Target maximum zone-centre phonon frequency without LO shift search in crystals of two elements

Sought here is a crystal among 15 crystals of two elements with a maximum zone-centre phonon frequency without LO shift of 250.42 cm⁻¹, within 7.00 cm⁻¹. Values come from r2SCAN in the unnamed code, one candidate at a time.

Earlier calculations give the volume per atom of each candidate:

| candidate | structure | volume per atom (Å³) |
|---|---|---|
| Zn2Ge | antifluorite | 17.659 |
| NbW3 | Cu3Au type | 16.787 |
| BaSn2 | CdI2 type | 35.929 |
| FeSb | P6/mmm | 18.947 |
| MgSe | rock salt | 20.482 |
| Li3Cu | Cu3Au type | 15.122 |
| Al5Cu | P-3m1 | 15.118 |
| NbW3 | P4/mmm | 16.325 |
| InBr | Cmcm | 32.537 |
| V3Sn | Pm-3n | 15.025 |
| BaSe3 | Cmcm | 34.306 |
| NiW | Pmma | 13.036 |
| Ca3In2 | P4/mbm | 31.684 |
| NbGa3 | I4/mmm | 15.668 |
| PaIr3 | Cu3Au type | 16.770 |

Guiding the choice is a trend from earlier results for crystals of two elements: those with a larger volume per atom mostly have a lower maximum zone-centre phonon frequency without LO shift.

With Li3Cu as the starting point, the result is 428.82 cm⁻¹. With the value too high, InBr is tried next for its larger volume per atom of 32.537 Å³. Result: 96.34 cm⁻¹. With the value too low, Zn2Ge is tried next for its smaller volume per atom of 17.659 Å³. Result: 163.02 cm⁻¹. That is too low, so a crystal with a smaller volume per atom is next: NbGa3, whose volume per atom is 15.668 Å³. It gives 248.81 cm⁻¹. NbGa3 meets the target of 250.42 cm⁻¹ with 248.81 cm⁻¹, after four runs.